For NbWTe2Se2 (P3m1), the biaxial strain in the (0001) plane is sought at which the density amounts to 8.796 g/cm³, with a tolerance of 0.020 g/cm³. Calculations with LDA in VASP 6.6.1 serve to find it. The settings open to calculation are restricted to -3, -2, -1 and 0 %.

At 0 %, the first run yields 8.544 g/cm³. Because the current result is too low and stretching a crystal usually lowers its density, the search proceeds to −1 %. The value found there is 8.669 g/cm³.

A straight line through the last two runs reaches the target at about −2.0 %. The nearest available setting is −2 %, which gives 8.784 g/cm³. With this result the target of 8.796 g/cm³ is reached within the tolerance, and the search is ended.

All runs described in the preceding paragraphs are collected in the following table, in the order in which they were performed.

| strain (%) | density (g/cm³) |
|---|---|
| 0 | 8.544 |
| −1 | 8.669 |
| −2 | 8.784 |